### A search over biaxial strain in the (001) plane for a chosen volume per atom of Ba2TiSnO6 (Pmm2)

This search concerned the biaxial strain in the (001) plane needed for Ba2TiSnO6 (Pmm2) to reach a volume per atom of 13.78 Å³, within 0.03 Å³. The volume per atom was calculated with PBE, using VASP. The calculations were restricted to the settings -2, -1, 0, +1 and +2 %, and no other values were accessible.

Starting at 0 %, the first result was 13.96 Å³. At this stage the result was too high. It is known that stretching a crystal usually gives it more volume, so the search moved to -2 %. There the value was 13.66 Å³. A linear estimate from the last two runs put the target at about -1.2 %, so the next run was made at the nearest available setting, -1 %. It gave 13.80 Å³. This was within the tolerance, and the search ended there.

All runs described above are listed below in the order in which they were carried out.

```
strain (%)  volume per atom (Å³)
0                          13.96
-2                         13.66
-1                         13.80
```